We are given 10 crystals that contain magnesium. We look for one whose minimum direct gap equals 3.718 eV to within 0.200 eV. Each candidate is calculated separately with GLLB-SC in GPAW 26.7.0. Before these calculations, all structures had been relaxed with PBE.

The table below gives the known mean atomic mass of every candidate.

```
candidate           mean atomic mass (u)
Mg3AsP (Cmme)                       35.8
MgZn2CdO4 (Pm)                      41.4
Mg2PCl (P3m1)                       28.8
Mg2SeS (R3m)                        39.9
MgSb2O6 (P4_2/mnm)                  40.4
MgZnO2 (P-6m2)                      30.4
MgSnAs2 (I-42d)                     73.2
MgSn4Se2S3 (Cm)                     75.3
MgPb4Se2S3 (Cm)                    110.7
Mg3ZnO4 (P4/mmm)                    25.3
```

Among crystals that contain magnesium, a higher mean atomic mass mostly goes with a smaller minimum direct gap. This is known from earlier results. It helps us choose the next candidate.

First we take Mg3AsP. Its minimum direct gap is 1.695 eV. This is too low. So we choose a crystal with a lower mean atomic mass: Mg3ZnO4, with 25.3 u. It gives 5.305 eV. A straight line through the last two results puts the target at a mean atomic mass of about 29.9 u. Of the remaining crystals, MgZnO2 comes nearest, with 30.4 u. It gives 3.640 eV. The value matches the target within the tolerance. This crystal is the one sought, found after three runs.